Which of 13 crystals that contain oxygen has a maximum zone-centre phonon frequency without LO shift of 889.2 cm⁻¹, within 20.0 cm⁻¹? We calculate the maximum zone-centre phonon frequency without LO shift with PBE+U in VASP 6.6.1, one candidate at a time. Here is the volume per atom for each candidate, taken from earlier calculations.

```
candidate,structure,volume per atom (Å³)
MgZnO2,P3m1,11.94
ScAlIn2O4,P-3m1,13.49
HfSnO3,cubic perovskite,14.17
Zn6WO8,Fm-3m,10.83
ZnCdO2,P3m1,14.26
CaMoPb2O6,Fm-3m,14.64
Ba2CaMoO6,Fm-3m,15.27
Ce3ZrO8,P4/mmm,13.17
Zr2GeO6,C222,22.93
CsLiCrO4,F-43m,19.87
ScAlCu2O4,P-3m1,11.65
CsLiMoO4,F-43m,22.14
CsLiWO4,F-43m,22.36
```

Among crystals that contain oxygen, earlier results link volume per atom and maximum zone-centre phonon frequency without LO shift: those with a larger volume per atom mostly have a higher maximum zone-centre phonon frequency without LO shift. This helps us pick.

The first candidate is CaMoPb2O6. Its maximum zone-centre phonon frequency without LO shift comes out at 799.5 cm⁻¹.

Too low. We move to a larger volume per atom and pick Ba2CaMoO6, whose volume per atom is 15.27 Å³. This gives 766.0 cm⁻¹.

The result for Ba2CaMoO6 moved away from the target. This goes against the rule of thumb. So volume per atom is not all that counts. The search goes on. Since the result is too low, we choose a crystal with a larger volume per atom. This is CsLiCrO4, at 19.87 Å³. Its result is 899.1 cm⁻¹.

So this is the crystal we were looking for.